# The band gap of crystals of three elements and a search for a target value

The task is to find, among 13 crystals of three elements, a crystal with a band gap of 1.747 eV. The tolerance is 0.200 eV. The calculations use HSE06+D3(BJ) in the unnamed code, one candidate at a time. The crystal structures had been relaxed beforehand with a different method, PBEsol.

The following table gives one known value per candidate, the mean atomic mass.

\begin{tabular}{lrr}
\hline
candidate & structure & mean atomic mass (u) \\
\hline
YScO3 & R-3c & 36.4 \\
Sc3InN4 & C2/m & 38.2 \\
MgTiO3 & R-3 & 24.0 \\
Ga3InN4 & C2/m & 47.5 \\
Zr4As4C & I4/mmm & 75.2 \\
TiSnO4 & Cmmm & 38.4 \\
GaInN2 & P3m1 & 53.1 \\
MgSiO3 & R-3 & 20.1 \\
CuAgBr2 & R-3m & 82.8 \\
GaIn2As3 & P3m1 & 87.4 \\
TiSiC2 & R3m & 25.0 \\
NbTeS & F-43m & 84.2 \\
AlIn2N3 & Cmc2\_1 & 49.8 \\
\hline
\end{tabular}

Among crystals of three elements, a higher mean atomic mass mostly goes with a smaller band gap. Earlier results show this. We use it to choose the next candidate.

We start with TiSiC2. The calculation gives 2.058 eV. The value is too high. We therefore choose a crystal with a higher mean atomic mass. That crystal is YScO3, with 36.4 u. It gives 4.951 eV. The result for YScO3 is further from the target than before. This runs against the rule of thumb. Other factors besides the mean atomic mass play a part. The search continues. Since the result is too high, the next candidate has a higher mean atomic mass. It is CuAgBr2, whose mean atomic mass is 82.8 u. The calculation gives 1.803 eV. The value meets the target of 1.747 eV. The search ends with this crystal.